This section searches 14 silver-doped crystals for one whose substitution energy equals 10.330 eV, allowing a deviation of 0.100 eV. Each candidate is calculated separately in VASP 6.6.1 with PBEsol. Earlier calculations provide the distance to the site's neighbours for every candidate. These values are collected below.

| candidate | crystal structure | defect | mean distance to neighbours (Å) |
|---|---|---|---|
| TiFe | CsCl type | Ag-doped, cell of 32 atoms | 2.62 |
| MnAl2Te4 | I-42m | Ag-doped, cell of 28 atoms | 2.74 |
| ZrTi2PtSi4 | Pm | Ag-doped, cell of 32 atoms | 2.69 |
| HfTiC | Cmmm | Ag-doped, cell of 24 atoms | 2.23 |
| NaI | rock salt | Ag-doped, cell of 32 atoms | 3.07 |
| MgGeAs2 | I-42d | Ag-doped, cell of 40 atoms | 2.55 |
| Al2CdSO3 | R-3m | Ag-doped, cell of 28 atoms | 2.22 |
| MgNi | CsCl type | Ag-doped, cell of 32 atoms | 2.69 |
| LaInAu | P-62m | Ag-doped, cell of 27 atoms | 2.98 |
| LaMg2 | cubic Laves | Ag-doped, cell of 24 atoms | 2.96 |
| MgIn2 | I4/mmm | Ag-doped, cell of 27 atoms | 3.14 |
| CdHClO | P6_3mc | Ag-doped, cell of 32 atoms | 2.30 |
| Ni3Si | Cu3Au type | Ag-doped, cell of 32 atoms | 2.53 |
| Si3GeO8 | Immm | Ag-doped, cell of 36 atoms | 1.99 |

As earlier results for silver-doped crystals show, those with a larger distance to the site's neighbours mostly have a lower substitution energy, and this relationship informs the order in which candidates are examined.

For Ag-doped HfTiC, the first crystal considered, the substitution energy comes out as 2.739 eV. To raise the result, a candidate with a smaller distance to the site's neighbours is selected, namely Ag-doped Si3GeO8 (1.99 Å). It yields 10.317 eV. The deviation from the target lies within the tolerance. This crystal is accordingly the one sought, found after two runs.